The aim of this series is to determine at which biaxial strain in the (111) plane the maximum zone-centre phonon frequency without LO shift of Si (diamond) reaches 496.97 cm⁻¹, within 1.00 cm⁻¹. Calculations with PET-OMAD-S in UPET 0.3.1 are used to answer this. Only the settings -2, -1, 0, +1 and +2 % are open to calculation in the present work.

The initial run was made at -2 % and produced 520.42 cm⁻¹. The first run used the setting at one end of the range, and its value came out too high. That leaves only the settings on one side, so -1 % is tried next. It gives 513.85 cm⁻¹. On a straight-line estimate through the last two results, the target lies at about +1.6 %. The next run was therefore made at +2 %, the nearest possible setting, and gave 496.33 cm⁻¹. This lies within the tolerance of the target, and the search is concluded after three runs.